Search over biaxial strain in the (100) plane for a chosen mean nearest-neighbour distance of HfTaPd2Si4 (Pm)

I search for the biaxial strain in the (100) plane that gives HfTaPd2Si4 (Pm) a mean nearest-neighbour distance of 2.539 Å (tolerance 0.001 Å), calculating with PBE in CP2K. Runs are possible at -1, 0, +1 and +2 % only, so I have to work with those points.

At +2 % the first run gives 2.531 Å.

My first run was at one end of the range of settings, and its value came out too low. That leaves only settings on one side, so I ran 0 % next. It gives 2.539 Å. Close enough to 2.539 Å. I stop the search after two runs.